At which strain along [111] under uniaxial stress does the volume per atom of Cr2CdSe4 (spinel) come to 22.823 Å³, within 0.020 Å³? Calculations with PBE in VASP answer this. Runs are available only at the following settings: -2, -1, 0, +1 and +2 %.

At +1 %, the starting point, the result is 23.012 Å³.

At this point the value is too high. We know that stretching a crystal usually gives it more volume. Following that, the next choice is 0 %, and the result is 22.914 Å³.

A linear estimate from the last two runs points to about -0.9 %. The run is made at -1 %, the nearest available setting, and yields 22.817 Å³.

This result is close enough to the target of 22.823 Å³, and the search stops after three runs.